# Which of the crystals of space group P6_222 has the wanted minimum direct gap

Which of 11 crystals of space group P6_222 has a minimum direct gap of 2.876 eV, within 0.300 eV? The minimum direct gap is calculated for one candidate at a time, with r2SCAN in VASP. The following table gives the formation energy of each candidate. All values come from earlier calculations.

| candidate | formation energy (eV/atom) |
|---|---|
| SiO2 | −3.0489 |
| WSi2 | −0.2310 |
| BeF2 | −3.5060 |
| TiO2 | −3.2204 |
| SnO2 | −1.3875 |
| CrSi2 | −0.2353 |
| CO2 | −0.6683 |
| CdF2 | −2.1391 |
| SiS2 | −0.4756 |
| SiSe2 | −0.2305 |
| MoSi2 | −0.4324 |

For crystals of space group P6_222, earlier results link formation energy and minimum direct gap. A higher formation energy mostly means a smaller minimum direct gap. The next candidate is chosen on that basis.

1. Candidate 1 is CdF2. The calculated minimum direct gap is 4.428 eV.
2. The value is too high, so the search moves to a higher formation energy. SnO2 has −1.3875 eV/atom, and its result is 2.669 eV.

The target was 2.876 eV. This crystal meets it. No further candidates are needed.